Which of 12 crystals of three elements has a Young's modulus of 68.33 GPa, within 10.00 GPa? The Young's modulus is calculated with MACE-MPA-0 in MACE 0.3.16, one candidate at a time.

For each candidate, the volume per atom is already available from earlier work. The table lists them.

| candidate | volume per atom (Å³) |
|---|---|
| ScInO3 (R3) | 13.35 |
| AlPtW6 (Pm-3) | 15.67 |
| Hf5CO4 (R-3m) | 11.81 |
| BaSr2Ca15 (C2/m) | 44.79 |
| WMo4C5 (Amm2) | 10.29 |
| In2TeS (R-3m) | 27.15 |
| Ta6C2N (P312) | 13.82 |
| Ni6WMo (P-6m2) | 11.97 |
| ZrWO5 (C2) | 15.05 |
| FeCoAs2 (Pmn2_1) | 13.38 |
| TaFeO4 (I-4m2) | 12.85 |
| ScNiPt4 (Cmmm) | 16.82 |

The choice is guided by a trend seen earlier for crystals of three elements. Those with a larger volume per atom mostly show a lower Young's modulus.

The search begins with ZrWO5, whose Young's modulus is 165.32 GPa. The result is too high. We move to a crystal with a larger volume per atom, ScNiPt4 (16.82 Å³), which gives 153.98 GPa. Since the value lies above the target, we take In2TeS, whose volume per atom is larger at 27.15 Å³. Its result is 40.40 GPa. After three runs, the search ends without a match. The results so far, together with the rule that guided the search, place the wanted volume per atom between 16.82 Å³ and 27.15 Å³, but none of the untried candidates falls in that range. The closest result was that of In2TeS, at 40.40 GPa.